The task is to find the shear strain between [110] and [001] at which ScNi2 (cubic Laves) has a mean nearest-neighbour distance of 2.5313 Å, to within 0.0020 Å. I use PBEsol in VASP for the runs. The available settings are 0, +1.8, +3.6 and +5.4 %. I cannot run the calculation at any other value.

At 0 %, the first calculation yields 2.5473 Å.

Because the first run, at the end of the range, gave a value that was too high, I could only move in one direction. I chose +1.8 % and obtained 2.5321 Å.

That is within the tolerance, so the search stops here.